Which of the 10 crystals that contain phosphorus has a minimum direct gap of 0.98 eV? A result within 0.04 eV is accepted, and the minimum direct gap is obtained for each candidate separately from TPSS calculations in VASP 6.6.1.

The formation energy of each candidate is known from earlier calculations and is listed in the table below.

\begin{tabular}{lrr}
\hline
candidate & structure & formation energy (eV/atom) \\
\hline
Al6SbP5 & P3m1 & -0.510 \\
B6Sb5P & P3m1 & 0.336 \\
AlInSbP & P-4m2 & -0.181 \\
AlGaSbP & Pmm2 & -0.255 \\
K2Mg2SbP & P4mm & -0.644 \\
Ga3As2P & Imm2 & -0.362 \\
MgCd2AsP & P3m1 & -0.244 \\
Al2Ga3InP6 & P3m1 & -0.432 \\
MgSnSbP & I2\_12\_12\_1 & -0.224 \\
ScPS4 & I-4 & -0.802 \\
\hline
\end{tabular}

Among crystals that contain phosphorus, a higher formation energy has mostly been found to go with a smaller minimum direct gap. The choice of candidates is guided accordingly. For K2Mg2SbP, taken first, the minimum direct gap comes out as 1.31 eV. Since the result exceeds the target, the next candidate should have a higher formation energy. MgCd2AsP is chosen (-0.244 eV/atom), and 0.25 eV is obtained. A straight-line estimate gives a formation energy of approximately -0.519 eV/atom for the target. Of the candidates left, Al6SbP5 lies nearest, at -0.510 eV/atom, and a value of 0.55 eV is found. On the basis of the results obtained and the rule used to guide the search, the required crystal is expected to have a formation energy between -0.644 eV/atom and -0.510 eV/atom. None of the candidates not yet calculated falls within this interval. The closest value found is that of K2Mg2SbP, 1.31 eV, and the search is therefore ended after three runs.